Using rev-vdW-DF2 in CP2K, we look for the pressure at which TiH2 (fluorite) reaches a mean nearest-neighbour distance of 1.892 Å, allowing 0.001 Å either way. Runs can only be done at the following settings: 0, 1.5, 3 and 4.5 GPa.

We start at 0 GPa and get 1.911 Å. Running 1.5 GPa next gives 1.904 Å. The choice of side comes from the fact that pressure usually brings the atoms closer together, and the value before it was too high. A linear estimate from the last two runs gives about 4.1 GPa. The nearest setting we can use is 4.5 GPa, and it gives 1.892 Å. This falls inside the tolerance, so the search is finished.